We sought the biaxial strain in the (001) plane at which Zn3CdTe2S2 (P-4m2) had a volume per atom of 25.77 Å³, within 0.03 Å³, and answered the question with PBE in VASP 6.6.1. Only the settings -1.6, -0.8, 0, +0.8 and +1.6 % were open to calculation.

The first run, at +1.6 %, gave 26.27 Å³. Because stretching a crystal usually gives it more volume, and the value up to this point was too high, 0 % was taken as the next setting. It yielded 25.96 Å³. A straight line through the two most recent runs met the target at roughly -0.98 %. Since -0.8 % was the nearest available setting, it was taken next. It gave 25.79 Å³. This result met the target of 25.77 Å³ within the tolerance, which ended the search after three runs.